At which biaxial strain in the (001) plane does the phonon-limited hole mobility at 300 K normal to the strained plane of B3AsN2 (I-4m2) come to 41.94 cm²/(V s), within 2.00 cm²/(V s)? We determine this with PBEsol in Quantum ESPRESSO 7.5. For the mobility, the bands were fitted to HSE06 in VASP, and the electron–phonon couplings come from a GGA in Quantum ESPRESSO. Calculations are possible at -1.6, -0.8, 0, +0.8 and +1.6 % and at no intermediate or further settings.

A first calculation at 0 % gives 4.59 cm²/(V s).
The value is too low. With only one run we cannot tell the direction, so we try -1.6 % as well and obtain 3.74 cm²/(V s).
The last step goes the wrong way, so we turn to +0.8 %, on the other side, and obtain 12.17 cm²/(V s).
The last step goes the right way but not far enough, so we continue to +1.6 % and obtain 41.98 cm²/(V s).
The result meets the target within the tolerance, and the search stops after four runs.